Solution sheet: strain along [100] under uniaxial stress and the transverse strain of Si3GeC2 (Imm2)

At which strain along [100] under uniaxial stress does the transverse strain of Si3GeC2 (Imm2) reach 0.575 %, within 0.040 %? Calculations with PBEsol in VASP answer this. We can run the calculation at -1.6, -0.8, +0.8 and +1.6 % only.

Start at −0.8 %. The result is 0.236 %. The result is too low. Recall that a crystal that is stretched in one direction usually shrinks across it. We therefore try −1.6 % and get 0.555 %. This is within the tolerance of the target value. We stop here after two runs.